At what pressure does the lattice parameter b of Si3SnO8 (C2/m) come to 5.6517 Å, within 0.0020 Å? To answer this, we carried out PBEsol calculations with VASP. Runs could be performed only at 0, 3, 6 and 9 GPa.

A first run at 3 GPa gives 5.6686 Å.

At this point the value is too high. It is known that pressure usually shortens the lattice parameters. Following this, we chose 6 GPa, which gives 5.6562 Å.

The last step went in the right direction but not far enough, so the next run goes further, to 9 GPa. It gives 5.6439 Å.

The target of 5.6517 Å lies between the results for the neighbouring settings 6 GPa and 9 GPa, but neither result is within the tolerance. The closest is 6 GPa, with 5.6562 Å. A straight line between the two results reaches the target at about 7.1 GPa.